The ionisation energy of 12 films that contain vanadium is computed candidate by candidate at the PBE level in GPAW until a value of 4.101 eV within 0.100 eV is obtained. The mean nearest-neighbour distance of each candidate, as known from earlier calculations, is listed in the following table.

```
candidate,crystal structure,film,mean nearest-neighbour distance (Å)
VGaC2(10-10),P6_3mc,5.7 Å,1.90
VGeO4(010),Cmmm,6.4 Å,1.83
V4GaS8(001),F-43m,4.9 Å,2.30
TiVO4(010),Cmmm,6.6 Å,1.85
CaV2As2(11-20),P-3m1,3.9 Å,2.47
V2Sn3O10(001),–,"8 Å, V at the surface",1.92
VNiSi(110),half-Heusler,7.8 Å,2.32
VS(100),Pnma,5.8 Å,2.30
VAlO4(100),I-4m2,7.4 Å,1.76
BiVO4(110),I4_1/amd,7.8 Å,1.83
NaVO3(001),C2/c,5.6 Å,1.82
NbVO4(100),Imm2,4.0 Å,1.84
```

Earlier results for films that contain vanadium show that a larger mean nearest-neighbour distance mostly goes with a lower ionisation energy, and this trend is used to guide the choice of candidates.

Calculation of the first candidate, VNiSi(110), gives 4.781 eV.

The result lies above the target, and the next candidate is therefore CaV2As2(11-20), whose mean nearest-neighbour distance is larger at 2.47 Å. A value of 4.098 eV is obtained.

The target of 4.101 eV is thus met by this crystal, and no further candidates were examined.